The aim of this experiment is to find the pressure at which NiSi2 (fluorite) has a Fermi velocity of 6.661 ×10⁵ m/s, with a tolerance of 0.020 ×10⁵ m/s. The runs use RPBE in PySCF 2.15.1. Structural relaxation was not part of these runs. It had been done before, with PBEsol. We can perform runs at 0, 3, 6 and 9 GPa, but at no other settings.

The first run, at 3 GPa, gives 6.603 ×10⁵ m/s. A second run at 0 GPa is needed, as the value is too low and one point alone cannot show which way to go. It yields 6.714 ×10⁵ m/s. Settings 0 GPa and 3 GPa are adjacent, and their results enclose the target of 6.661 ×10⁵ m/s. Both miss it by more than the tolerance. The best available choice is 0 GPa, which gives 6.714 ×10⁵ m/s. A straight line between the two points crosses the target near 1.4 GPa.